Calculations with MACE-MPA-0 in MACE determine the formation energy of 11 crystals of space group R3c, one at a time, until one comes to −2.73 eV/atom, within 0.10 eV/atom. Earlier calculations provide the volume per atom of all candidates. They are listed here.

```
candidate  volume per atom (Å³)
LiAgH3                    9.634
ZnSiS3                   17.443
CuGeSe3                  21.240
MgSiO3                    8.651
AlInO3                   10.553
GaInTe3                  30.545
Ag3AsSe3                 25.299
CuSiO3                    8.774
YInO3                    14.121
AlBiS3                   21.850
ZnSiTe3                  26.958
```

Earlier results for crystals of space group R3c show that those with a larger volume per atom mostly have a higher formation energy. This trend guided the choice of candidates.

1. First, AlBiS3 is calculated: −0.60 eV/atom.
2. Since the value is above the target, MgSiO3 is chosen for its smaller volume per atom of 8.651 Å³. Its result is −2.73 eV/atom.

This is the crystal that was looked for, and the search ends.